To find the biaxial strain in the (111) plane that brings the density of InPt3 (Cu3Au type) to 17.49 g/cm³ (within 0.03 g/cm³), a series of PBE calculations was run in SIESTA 5.4.2. Runs are available only at -1.6, -0.8, 0, +0.8 and +1.6 %.

The first run, at 0 %, gives 17.42 g/cm³.

At this stage the value is too low. Given that stretching a crystal usually lowers its density, −1.6 % is the setting to try. It returns 17.74 g/cm³.

The target lies between the results at −1.6 % and 0 %, so −0.8 %, between the two, is next. It gives 17.58 g/cm³.

Result of the search: no setting found. The target, 17.49 g/cm³, falls between the values for the neighbouring settings −0.8 % and 0 %, and neither is close enough. 0 % is nearer, at 17.42 g/cm³. Interpolating linearly, the target would be reached at about −0.35 %.